At which biaxial strain in the (001) plane does the mean nearest-neighbour distance of HfSnO4 (Cmmm) reach 2.092 Å, within 0.001 Å? Calculations with PBE in CP2K answer this. The available settings are limited to -1, -0.5, 0, +0.5 and +1 %.

Starting at 0 % gives a value of 2.089 Å. It is known that stretching a crystal usually moves its atoms apart. The value so far being too low, +1 % was chosen next and gave 2.095 Å. By a straight line through the two latest values, the target lies at about +0.50 %. At +0.5 %, the nearest setting, the result is 2.092 Å. This lies within the tolerance of the target, so the search ends.